Which of 10 crystals with the Heusler structure has a maximum atomic spin moment of 2.967 μB, within 0.100 μB? The maximum atomic spin moment is calculated for one candidate at a time with PBE in Quantum ESPRESSO. Earlier calculations provide the density of states near the Fermi level for every candidate, as shown below.

\begin{tabular}{lr}
\hline
candidate & DOS within 0.2 eV of the Fermi level (states/eV per atom) \\
\hline
FeRu2Si & 0.638 \\
MnAlPt2 & 0.491 \\
MnPd2Sb & 0.413 \\
Co2PtGe & 1.141 \\
Mn2FeSi & 0.825 \\
FeCo2Pt & 1.426 \\
Co2NiGe & 1.155 \\
NiRh2Sn & 1.286 \\
Zr2TiAl & 1.155 \\
Co2PdGe & 1.062 \\
\hline
\end{tabular}

Earlier results for crystals with the Heusler structure show that those with a higher density of states near the Fermi level mostly have a smaller maximum atomic spin moment, which guides the choice of candidates. The first calculation, of Zr2TiAl, yields 1.240 μB. Too low, so the search turns to a lower density of states near the Fermi level, choosing FeRu2Si (0.638 states/eV per atom), which gives 2.996 μB. It is thus the crystal sought, found after two runs.